## Locating the biaxial strain in the (100) plane at which Ba3ZrTi2O9 (Cmm2) reaches a set minimum direct gap

For Ba3ZrTi2O9 (Cmm2), we look for the biaxial strain in the (100) plane at which the minimum direct gap equals 2.41 eV to within 0.01 eV. Each run uses PBEsol in Quantum ESPRESSO 7.5. We can run the calculation at -0.8, 0, +0.8 and +1.6 %, but not at any other setting.

The search begins at +1.6 %, which gives 2.35 eV. Run one was made at the edge of the available settings. Its value was too low, which leaves settings on one side only. Setting +0.8 % comes next and gives 2.38 eV.

A linear estimate from the last two runs puts the target near 0.00 %. We run at 0 %, the closest available setting, and obtain 2.41 eV. The result is close enough to 2.41 eV, and no further runs are needed.